The aim is to find, among 11 crystals that contain tungsten, a crystal with a maximum zone-centre phonon frequency without LO shift of 172.67 cm⁻¹ within 20.00 cm⁻¹. Candidates are calculated one after another with PET-OMAD-S in UPET 0.3.1. The table below lists the mean atomic mass of each candidate, which is already known.

\begin{tabular}{lrr}
\hline
candidate & structure & mean atomic mass (u) \\
\hline
VWCN & R3m & 65.20 \\
TiWO4 & Pmmm & 49.28 \\
WMo & CsCl type & 139.90 \\
WSiC2 & P6\_3mc & 58.99 \\
WMo5N6 & C2/m & 62.30 \\
WP2 & Cmc2\_1 & 81.93 \\
HfNbWC3 & P3m1 & 81.88 \\
LaAgW2O8 & C2/m & 61.87 \\
Ta3WC2N2 & Cm & 97.34 \\
RuWN2 & R-3m & 78.23 \\
TaWSi2Ge2 & Cm & 94.37 \\
\hline
\end{tabular}

Earlier results indicate that, for crystals that contain tungsten, the maximum zone-centre phonon frequency without LO shift is mostly lower where the mean atomic mass is higher. The choice of candidates follows this pattern.

Calculating VWCN first gives a maximum zone-centre phonon frequency without LO shift of 753.28 cm⁻¹.

Too high. A higher mean atomic mass should help, so WMo (139.90 u) comes next and yields 179.83 cm⁻¹.

The result is close enough to 172.67 cm⁻¹, so this crystal is the one the search was looking for.